Adjustment of biaxial strain in the (001) plane to meet a maximum atomic spin moment specification for VCo2NiSi2 (Pmc2_1)

This memo reports a search for the biaxial strain in the (001) plane at which VCo2NiSi2 (Pmc2_1) has a maximum atomic spin moment of 0.971 μB, to within 0.005 μB. All runs use PBE in GPAW. Runs are available only at 0, +0.8, +1.6 and +2.4 %.

Starting at 0 % yields 0.875 μB. The first run used the setting at one end of the range, and its value came out too low. Only settings on one side remain, so +1.6 % is next. It gives 0.925 μB. The next setting comes from a straight line through the last two runs, which hits the target at roughly +3.07 %. Nearest available is +2.4 %, with 0.968 μB. That is within tolerance of the target, so the search stops here.

Run log, in chronological order:

| strain (%) | max. spin moment of an atom (μB) |
|---|---|
| 0 | 0.875 |
| 1.6 | 0.925 |
| 2.4 | 0.968 |